Finding the biaxial strain in the (0001) plane that gives PtRu3 (P-6m2) a chosen volume per atom

The question is this. At what biaxial strain in the (0001) plane does the volume per atom of PtRu3 (P-6m2) reach 13.59 Å³, within 0.01 Å³? We answer it with PBEsol calculations in VASP. Bear in mind that the runs are limited to -1.5, -1, -0.5 and 0 %.

Run one, at 0 %, returns 13.76 Å³. So far the value is too high. Since stretching a crystal usually gives it more volume, the search moves to -0.5 %. The result is 13.68 Å³.

A linear estimate from the last two points puts the target near -1.06 %. We run at -1 %, the closest setting on offer, and get 13.59 Å³. The result falls within the tolerance. No further runs are needed.